Among 11 sheets that contain tungsten, you look for an electron affinity of 4.09 eV, with a tolerance of 0.09 eV. The calculations run one by one in Quantum ESPRESSO 7.5 with rev-vdW-DF2. The table below lists the mean nearest-neighbour distance of each candidate, taken from earlier calculations.

```
candidate                form  mean nearest-neighbour distance (Å)
WTe2                 2 layers                                 2.74
WMoS4                2 layers                                 2.41
WO2F2                3 layers                                 1.82
WSe2                 4 layers                                 2.54
WCl2O2           single layer                                 1.99
WS3              single layer                                 2.23
W2SeS3               2 layers                                 2.44
WMoSe4           single layer                                 2.54
WMoTe4               2 layers                                 2.74
WS2        parallel, S over S                                 2.42
WTeSe                4 layers                                 2.62
```

We pick candidates with a simple rule that holds for sheets that contain tungsten: a larger mean nearest-neighbour distance usually comes with a smaller electron affinity. First you compute WO2F2 and get 6.38 eV. That is too high, so the next candidate has a larger mean nearest-neighbour distance: WSe2, with 2.54 Å. It gives 4.03 eV. That matches the target of 4.09 eV, and the search ends after two runs.